The question to be answered is which of 13 crystals that contain aluminium has a density of 4.078 g/cm³, within 0.100 g/cm³. The density is calculated for one candidate at a time with PET-OMat-S+D3(BJ) in UPET.

The search is guided by the mean atomic mass, which is known for each candidate and given in the table below.

| candidate | structure | mean atomic mass (u) |
|---|---|---|
| AlGaInAs3 | P1 | 72.72 |
| Li3AlGa2S6 | C2 | 31.63 |
| AlGaSbP | Pmm2 | 62.36 |
| LaAlO3 | I4/mcm | 42.78 |
| Al2InAs2P | I-4m2 | 58.27 |
| Al3Ga3Sb3As2P | P31c | 69.68 |
| AlGaIn4Sb6 | Cm | 107.21 |
| Ga3AlAs4 | Pm | 66.98 |
| AlBP2 | P-6m2 | 24.93 |
| Al4As3P | P-43m | 45.46 |
| AlGa2In2P5 | C222 | 55.09 |
| AlGaInN3 | P2_1 | 42.26 |
| Al4SbPS3 | P-6m2 | 39.65 |

Among crystals that contain aluminium, a higher mean atomic mass has mostly been found to go with a higher density. The choice of candidates is guided accordingly. The first candidate is Al3Ga3Sb3As2P, and its density is found to be 4.592 g/cm³. Since the result exceeds the target, the next candidate should have a lower mean atomic mass. AlGaSbP is chosen (62.36 u), and 4.260 g/cm³ is obtained. A straight line through the last two results puts the target at a mean atomic mass of about 58.35 u. Of the remaining candidates, Al2InAs2P comes nearest (58.27 u), and it gives 4.107 g/cm³. This crystal meets the target within the tolerance, and no further candidates are examined after three runs.